Search for a target maximum lasting d-shell moment among crystals that contain nickel

Using PBEsol+DMFT in w2dynamics, the maximum lasting d-shell moment of 11 crystals that contain nickel is calculated one candidate at a time until one lies within 0.1 μB of 3.4 μB. All calculations start from structures relaxed with PBEsol. The calculations assume a paramagnet at 600 K.

Values of the maximum instantaneous d-shell moment for all candidates were available from earlier calculations and are collected below.

```
candidate,max. instantaneous moment of a d shell (μB)
NiAu (R-3m),1.02
MnNi6Sn (P4/mmm),3.57
SrTiNiAs2 (I-4m2),1.62
NiCu (P-6m2),1.04
MnNiF6 (R-3),3.08
CoNi (WC type),1.65
YNi2 (cubic Laves),1.02
GaNi (CsCl type),0.95
CoNi2Pt12 (I4/m),1.88
Co3Ni2 (P-3m1),1.61
Ni3Ag4Ir (R3m),1.03
```

Since earlier results for crystals that contain nickel mostly pair a larger maximum instantaneous d-shell moment with a larger maximum lasting d-shell moment, the candidates are chosen accordingly. The search begins with SrTiNiAs2. Its maximum lasting d-shell moment is 0.1 μB. This lies below the target. With its larger maximum instantaneous d-shell moment of 3.57 μB, MnNi6Sn is calculated next and gives 3.4 μB. This crystal satisfies the tolerance and is the one looked for, and the search concludes after two runs.